Goal for AlBPN (P3m1): find the thickness of a film with (11-20) faces that gives a band gap of 1.96 eV, to within 0.02 eV. Runs are done in VASP at the MS2 level. Before these calculations, all structures had been relaxed using r2SCAN. We can set up runs at 6.3, 7.9, 9.5 and 11.1 Å and at no other setting.

Run 1, at 7.9 Å, yields 2.10 eV. With the value above target, the next run goes to 6.3 Å to see the trend. It gives 2.29 eV. The last step went the wrong way. On the other side, at 11.1 Å, the value is 1.89 eV. Between 7.9 Å and 11.1 Å the value must cross the target. At 9.5 Å the result is 1.96 eV. This meets the target of 1.96 eV. Search ends.

The table gives every run from this search, in order of execution.

```
thickness (Å)  band gap (eV)
7.9                     2.10
6.3                     2.29
11.1                    1.89
9.5                     1.96
```